Using r2SCAN in VASP, I look for the share of Se replaced by S at which Mg5TeSe4 (I4/m) reaches a mean nearest-neighbour distance of 2.5690 Å, within 0.0070 Å. I can run calculations only at the following settings: 0, 25, 50, 75 and 100 %.

At 100 %, the result is 2.5424 Å. My first run used the setting at one end of the range, and its result came out too low. That leaves only settings on one side, so I ran 50 % next, which gives 2.6054 Å. From a straight line through the last two points, the target lies at roughly 79 %. I use 75 % and get 2.5700 Å. This meets the target within the tolerance, which ends the search after three runs.